Our target is a strain normal to the plane of 4.505 % for PdRuGe2 (P2_1), within 0.400 %, and the setting to vary is the biaxial strain in the (001) plane. Each run is a PBE calculation in VASP. The calculations can only be run at a fixed set of settings, however: -2.4, -1.2, +1.2 and +2.4 %.

Starting at +1.2 %, we obtain -1.563 %. At this point the value is too low. It is well established that a crystal that is stretched in a plane usually gets thinner across it, so -2.4 % is the sensible next step. It gives 4.350 %. That lies within the tolerance, and no further runs are needed.